## In search of the right biaxial strain in the (001) plane: the mean nearest-neighbour distance of ZrHfTa2Si4 (Pmm2)

At which biaxial strain in the (001) plane does the mean nearest-neighbour distance of ZrHfTa2Si4 (Pmm2) come to 2.7244 Å, within 0.0020 Å? I tried to answer this with LDA calculations in VASP 6.6.1. I could only run the calculations at 0, +1, +2 and +3 %, so the answer has to come from those settings.

My first run, at 0 %, gives 2.7007 Å. So far the value was too low. It is well established that stretching a crystal usually moves its atoms apart, so the next setting to try was +2 %, and it gave 2.7258 Å.

That is close enough to the target of 2.7244 Å, so the search ends after two runs. Interpolated between the runs, the point of exactly 2.7244 Å comes at about +1.89 %.